Which pressure gives TiAlBi2O6 (I4/m) the lattice parameter c we want?

The task is to find the pressure at which TiAlBi2O6 (I4/m) has a lattice parameter c of 7.72 Å, within 0.01 Å, using PET-OMAD-S calculations in UPET. Not every setting is open to calculation. Runs can be carried out at 0, 3, 6 and 12 GPa only.

Starting at 0 GPa, the calculation gives 7.84 Å.

It is well established that pressure usually shortens the lattice parameters. Given that the current value is too high, 3 GPa is the natural next choice, and it yields 7.81 Å.

Drawing a straight line through the last two results points to roughly 12.0 GPa. The closest setting on offer, 12 GPa, yields 7.72 Å.

That is within the tolerance, so the search ends after three runs.